The basal-plane thermal expansion coefficient at 300 K of crystals of space group P4/nmm and the search for a match

The task is to find which of 14 crystals of space group P4/nmm has a basal-plane thermal expansion coefficient at 300 K of 10.15 ×10⁻⁶/K, give or take 0.90 ×10⁻⁶/K. Each candidate is calculated in turn with PBEsol, using VASP 6.6.1.

The table below gives the shear modulus for each candidate, taken from earlier calculations.

| candidate | shear modulus (GPa) |
|---|---|
| NaAlSi | 21 |
| PbClF | 21 |
| HfSnSe | 56 |
| KCdP | 20 |
| TaSiAs | 111 |
| KLiSe | 16 |
| KCdAs | 17 |
| NaMgAs | 21 |
| LiBeP | 45 |
| KCdSb | 13 |
| HfGeS | 92 |
| BaHI | 17 |
| HfSiS | 104 |
| ZrSiS | 96 |

In earlier results for crystals of space group P4/nmm, the shear modulus and the basal-plane thermal expansion coefficient at 300 K have mostly moved in opposite directions, so that a higher shear modulus meant a smaller basal-plane thermal expansion coefficient at 300 K. The search follows this trend.

The calculation for HfSnSe, the first candidate, gives 12.88 ×10⁻⁶/K. The last result lies above the target, which calls for a higher shear modulus. The candidate HfGeS, at 92 GPa, yields 9.97 ×10⁻⁶/K. The target of 10.15 ×10⁻⁶/K has now been reached closely enough, and this crystal ends the search after two runs.